Screening crystals with the cubic perovskite structure that contain fluorine by longitudinal speed of sound

To find a crystal with a longitudinal speed of sound of 4.5 km/s (within 0.1 km/s) among 10 crystals with the cubic perovskite structure that contain fluorine, I ran SevenNet-0 calculations in SevenNet, one candidate after another. The table below gives the mean nearest-neighbour distance for each candidate, taken from earlier calculations.

| candidate | mean nearest-neighbour distance (Å) |
|---|---|
| KMgF3 | 2.1952 |
| NaNiF3 | 2.1641 |
| KPdF3 | 2.3351 |
| BaCuF3 | 2.3055 |
| KNiF3 | 2.2051 |
| KCdF3 | 2.4228 |
| CsTlF3 | 2.5970 |
| RbHgF3 | 2.5080 |
| NaAgF3 | 2.3529 |
| CsCdF3 | 2.4732 |

Past results for crystals with the cubic perovskite structure that contain fluorine show the mean nearest-neighbour distance and longitudinal speed of sound moving in opposite directions for the most part, with a larger mean nearest-neighbour distance generally meaning a lower longitudinal speed of sound. That shaped the order of the search. First up was KMgF3, at 6.5 km/s. Too high, so I moved to a crystal with a larger mean nearest-neighbour distance, namely CsCdF3 (2.4732 Å), which gave 4.0 km/s. A linear estimate from the last two points suggests a mean nearest-neighbour distance of roughly 2.4176 Å. The closest remaining candidate is KCdF3 at 2.4228 Å, which gave 4.5 km/s. This crystal fits the target, so no further candidates needed checking.